Target: an effective electron mass of 0.324 mₑ for Si2Ge3SnN8 (Imm2), within 0.010 mₑ. Setting varied: biaxial strain in the (001) plane. Each run is calculated with PBEsol in VASP. The set of permitted settings is limited to -2, -1, 0, +1 and +2 %.

At +2 %, the first run yields 0.245 mₑ.
Only settings on one side of the first run remain, since that run sat at the end of the range and fell below the target. Running 0 % gives 0.258 mₑ.
The last step went the right way but not far enough. The next run goes further, to −1 %, and gives 0.323 mₑ.
This value is close enough to the target, and the search stops here.

For reference, the runs described above appear below in the order of execution.

| strain (%) | electron mass (mₑ) |
|---|---|
| 2 | 0.245 |
| 0 | 0.258 |
| −1 | 0.323 |